Among 13 crystals of space group I-4m2 that contain antimony, we seek one with a minimum optical phonon frequency of 36.5 cm⁻¹ within 1.0 cm⁻¹. The calculations use r2SCAN as implemented in VASP, one candidate at a time. Previous calculations provide the mean nearest-neighbour distance for all candidates. The table below collects them.

```
candidate	mean nearest-neighbour distance (Å)
Al2GaSb3	2.6695
Ga2InSb2As	2.6165
AlIn2SbAs2	2.6048
Ga2InSbAs2	2.5471
In3Sb2As	2.7567
Ga2InSbP2	2.4754
Ga3Sb2As	2.5716
Al3Sb2P	2.5450
Al2BSb3	2.5186
AlIn4Sb5	2.7937
AlIn2SbP2	2.5348
Al2InSb3	2.7080
Al3SbAs2	2.5093
```

The choice of candidates follows a trend in earlier results for crystals of space group I-4m2 that contain antimony. There, a larger mean nearest-neighbour distance mostly comes with a lower minimum optical phonon frequency.

The first candidate is Ga2InSbP2. Its minimum optical phonon frequency comes out as 62.8 cm⁻¹. The result is too high. We therefore pick a crystal with a larger mean nearest-neighbour distance: Al2GaSb3, at 2.6695 Å. It gives 63.1 cm⁻¹. Contrary to the trend, Al2GaSb3 takes us further from the target. This shows that the mean nearest-neighbour distance does not decide everything. We continue. Since the value is above the target, we try AlIn4Sb5, with a larger mean nearest-neighbour distance of 2.7937 Å. This gives 36.3 cm⁻¹. With 36.3 cm⁻¹, AlIn4Sb5 lies within the tolerance. The search ends after three runs.